### Finding the biaxial strain in the (0001) plane that gives TaNbN2 (P-6m2) the right Fermi velocity

Calculations with PBEsol in VASP are used to track down the biaxial strain in the (0001) plane at which the Fermi velocity of TaNbN2 (P-6m2) comes to 4.914 ×10⁵ m/s, allowing a margin of 0.030 ×10⁵ m/s. Runs are available at -1.5, 0, +1.5 and +3 % and at no other settings.

A first calculation at -1.5 % yields 4.342 ×10⁵ m/s. Since the opening run was already at an extreme setting and fell short, the search could only move in one direction from there. It turned next to +1.5 %, which yields 4.806 ×10⁵ m/s. Heading the right way but not yet far enough, the search pushes on to +3 %, where the result is 4.921 ×10⁵ m/s. This result is close enough to the target of 4.914 ×10⁵ m/s, and the search stops. Between the runs, the value would hit exactly 4.914 ×10⁵ m/s at about +2.91 %.